## On the choice of thickness of a film with (010) faces that gives NiCu3 (C2/m) a desired mean nearest-neighbour distance

This section follows a search for the thickness of a film with (010) faces that gives NiCu3 (C2/m) a mean nearest-neighbour distance of 2.4460 Å, within 0.0010 Å, the mean nearest-neighbour distance being calculated with MACE-MPA-0 in MACE. Only the settings 3.8, 5, 6.3 and 7.5 Å are open to calculation, which means that the value in question has to be located within this fixed set.

The first run, at 3.8 Å, gives 2.4350 Å.

The search began at an end of the available settings, where the result proved too low. With every remaining option on the opposite side, the natural next step was 5 Å, and it produced 2.4456 Å.

The value is within the tolerance, so the search stops at this point.